# Finding the biaxial strain in the (0001) plane that gives Fe3Co3Si2 (R3m) a chosen volume per atom

The task: find the biaxial strain in the (0001) plane at which Fe3Co3Si2 (R3m) has a volume per atom of 10.854 Å³, to within 0.030 Å³. We compute with PET-OMat-S in UPET. The set of possible settings consists of -4.5, -3, -1.5 and 0 % and nothing in between.

The search begins at 0 %, which gives 11.095 Å³. We know that stretching a crystal usually gives it more volume. With the current value too high, this points to -1.5 %, which yields 10.871 Å³. The result meets the target 10.854 Å³ within the tolerance, and we stop here after two runs.